We want to find, among 11 films that contain tin, a crystal whose ionisation energy is 5.37 eV, allowing 0.08 eV. The ionisation energy is calculated for one candidate after another with PBE in the unnamed plane-wave code. For each candidate the mean nearest-neighbour distance is known from earlier calculations, and the values are as follows.

```
candidate           crystal structure                     film  mean nearest-neighbour distance (Å)
Ge2Sn2C(010)                       Cm                    3.9 Å                                 2.25
Ca2Zn3SnSb4(10-11)                  –  14 Å, Sn at the surface                                 2.84
SnPb4S5(100)                   I4/mmm                    8.5 Å                                 2.74
Ge2SnTe2S(010)                     Cm                    6.3 Å                                 2.63
GeSnTeSe(11-20)                   R3m                   10.6 Å                                 2.70
Si3Ge4Sn2C(010)                    Cm                    3.9 Å                                 2.23
ZnSnN2(100)                    Pca2_1                    8.9 Å                                 2.00
MgSnO3(11-20)                     R-3                    8.0 Å                                 2.02
HgSnCO(11-20)                     R3m                   10.9 Å                                 2.06
Ge2Sn3C(11-20)                   P3m1                    8.3 Å                                 2.43
Sr2TiSnO6(100)                   I4/m                   11.3 Å                                 2.06
```

In earlier results for films that contain tin, the mean nearest-neighbour distance and the ionisation energy mostly move in opposite directions: a larger mean nearest-neighbour distance tends to come with a lower ionisation energy. This informs which candidate we take.

Our first choice is Ge2Sn3C(11-20). The result is 4.29 eV.

Since the value is too low, we pick a candidate with a smaller mean nearest-neighbour distance. That is MgSnO3(11-20), at 2.02 Å, which yields 6.74 eV.

A straight line through the last two results puts the target at a mean nearest-neighbour distance of about 2.25 Å. Of the remaining candidates, Ge2Sn2C(010) comes nearest (2.25 Å), and it gives 4.50 eV.

The straight line through the two most recent results meets the target at a mean nearest-neighbour distance near 2.16 Å. So Si3Ge4Sn2C(010) is next, at 2.23 Å, and it gives 4.90 eV.

Too low. The next candidate, HgSnCO(11-20), has a smaller mean nearest-neighbour distance of 2.06 Å and gives 5.32 eV.

With this crystal the target of 5.37 eV is met, and the search ends after five runs.